Calculations with PBEsol in GPAW, done one candidate at a time, were used to find which of 12 crystals of space group P6_3/mmc has a density of 7.36 g/cm³, within 0.20 g/cm³. Known beforehand for each candidate is its mean atomic mass:

| candidate | mean atomic mass (u) |
|---|---|
| TaPbTe3 | 154.2 |
| MgCd2Pb | 114.1 |
| Li2MgPb | 61.3 |
| AlInO3 | 38.0 |
| ScAs | 59.9 |
| MgZn2 | 51.7 |
| GeO2 | 34.9 |
| MnGaFe | 60.2 |
| NaAlO2 | 20.5 |
| Cr2AlC | 35.7 |
| InC | 63.4 |
| RbZnBr3 | 78.1 |

The choice is guided by earlier results for crystals of space group P6_3/mmc, where a higher mean atomic mass mostly came with a higher density.

1. The calculated density of Li2MgPb, the first candidate, is 4.60 g/cm³.
2. That is below target. Next is MgCd2Pb, with a higher mean atomic mass of 114.1 u. Result: 7.33 g/cm³.

That is close enough to 7.36 g/cm³ to be within the tolerance, so this crystal is the one sought.